## Searching among crystals of space group I4/mmm for a given density

We have 10 crystals of space group I4/mmm and want one with a density of 4.4 g/cm³, allowing 0.3 g/cm³. Calculations with MACE-MPA-0 in MACE 0.3.16 are made for one candidate at a time. We start from the mean atomic mass of the candidates, known in advance and given in the following table.

\begin{tabular}{lr}
\hline
candidate & mean atomic mass (u) \\
\hline
Zr4P4C & 55.64 \\
Nb2WMo2 & 112.31 \\
TaMo2 & 124.28 \\
Hf2Cd & 156.46 \\
EuRh2Si2 & 82.79 \\
Sr3SeO2 & 62.30 \\
Cd3Te2S & 104.08 \\
Ru2Ge3 & 84.01 \\
Ba2SrHf4SnO12 & 69.35 \\
LaNi2Si2 & 62.49 \\
\hline
\end{tabular}

For crystals of space group I4/mmm, earlier results suggest that mean atomic mass and density mostly rise together. A candidate with a higher mean atomic mass is therefore likely to have a higher density, and we choose accordingly.

First we calculate Nb2WMo2 and find 11.2 g/cm³. The value lies above the target. Moving to a lower mean atomic mass, we calculate Zr4P4C, whose mean atomic mass is 55.64 u, and get 3.8 g/cm³. The last two results, joined by a straight line, reach the target at a mean atomic mass of roughly 60.23 u. Sr3SeO2, with 62.30 u, is the nearest candidate left, and its result is 4.5 g/cm³. This is the crystal we were looking for, and the search ends here after three runs.